Among 14 crystals that contain phosphorus, a crystal with a density of 4.807 g/cm³, within 0.100 g/cm³, is sought. Calculations with PW91 in GPAW 26.7.0 are carried out for one candidate after another. The mean atomic mass of each candidate is already known and is listed below.

```json
[
  {"candidate": "AlGa3P4 (Pmm2)", "mean atomic mass (u)": 45.01},
  {"candidate": "Ga5InSbAs2P3 (Pm)", "mean atomic mass (u)": 69.00},
  {"candidate": "GaP (R-3m)", "mean atomic mass (u)": 50.35},
  {"candidate": "YPbPS (P4/mmm)", "mean atomic mass (u)": 89.78},
  {"candidate": "Mg2SnP2 (P-4m2)", "mean atomic mass (u)": 45.85},
  {"candidate": "Al2AsP (R3m)", "mean atomic mass (u)": 39.96},
  {"candidate": "Ga5InSb2AsP3 (Pm)", "mean atomic mass (u)": 72.90},
  {"candidate": "Sr2P2CCl2 (C2/m)", "mean atomic mass (u)": 45.73},
  {"candidate": "BP (zinc blende)", "mean atomic mass (u)": 20.89},
  {"candidate": "InP (zinc blende)", "mean atomic mass (u)": 72.90},
  {"candidate": "Ga5InAs3P3 (Pm)", "mean atomic mass (u)": 65.09},
  {"candidate": "In4As3P (Amm2)", "mean atomic mass (u)": 89.38},
  {"candidate": "AlGa4InP6 (P3m1)", "mean atomic mass (u)": 50.54},
  {"candidate": "SnP (rock salt)", "mean atomic mass (u)": 74.84}
]
```

Among crystals that contain phosphorus, a higher mean atomic mass has mostly been found together with a higher density in earlier results, and the selection was guided accordingly.

The calculation for the first candidate, Al2AsP, yields 2.998 g/cm³. A crystal with a higher mean atomic mass is required, as the last value is too low. SnP, whose mean atomic mass is 74.84 u, yields 5.698 g/cm³. The straight line through the two latest results indicates a mean atomic mass of about 63.33 u. Among those left, Ga5InAs3P3, at 65.09 u, is nearest. It yields 4.630 g/cm³. A straight line through the last two results puts the target at a mean atomic mass of about 66.71 u. Of the remaining candidates, Ga5InSbAs2P3 comes closest with 69.00 u, and it gives 4.725 g/cm³. The target 4.807 g/cm³ is thereby met, so this crystal was taken as the one looked for.